This entry determines the share of P replaced by As at which the mean nearest-neighbour distance of Y3ZnTlP4 (P-43m) reaches 2.68 Å, within 0.01 Å, using PBE calculations in GPAW. Runs exist for 0, 25, 50, 75 and 100 % only.

Starting at 25 % yields 2.65 Å. This is too low. A single run does not show which way to go, so a second run is made at 75 %. It gives 2.68 Å. That result meets the target of 2.68 Å within the tolerance, so no further runs are needed.